### Screening crystals that contain lanthanum for a target band gap

The task is to identify, among 17 crystals that contain lanthanum, one with a band gap of 2.14 eV within 0.20 eV. Calculations with LAK in VASP are carried out for one candidate at a time. All calculations start from structures that had previously been relaxed with r2SCAN. Each candidate's mean atomic mass, known beforehand, is given in the following table.

| candidate | mean atomic mass (u) |
|---|---|
| La2P (I4/mmm) | 102.9 |
| LaHfNO2 (I2_12_12_1) | 72.7 |
| RbLaTa2O7 (P4/mmm) | 63.5 |
| NaLaHfTiO6 (F-43m) | 48.4 |
| La2In (P6_3/mmc) | 130.9 |
| LaNbSn2O6 (P4/mmm) | 56.5 |
| LaSc2AlO6 (P4/mmm) | 35.2 |
| KLaHf2O6 (Fm-3m) | 63.1 |
| LaYZr2O7 (Imma) | 47.5 |
| LaN (P6_3/mmc) | 76.5 |
| LaNbSn2O6 (R-3) | 56.5 |
| LaFeBi2O6 (R3) | 70.9 |
| LaN (rock salt) | 76.5 |
| LaAlO3 (cubic perovskite) | 42.8 |
| La2MgGeO6 (P4/mmm) | 47.1 |
| La2SnS2N2 (P-6m2) | 69.8 |
| LaRh3B2 (P6/mmm) | 78.2 |

For crystals that contain lanthanum, a higher mean atomic mass has mostly been accompanied by a smaller band gap in earlier results. This relation is used to direct the search.

The first candidate is LaAlO3, whose band gap comes out as 4.17 eV. As the value is too high, the search moved to a higher mean atomic mass, taking LaFeBi2O6 (70.9 u). The outcome was 2.19 eV. This crystal meets the requirement, and the search is accordingly closed.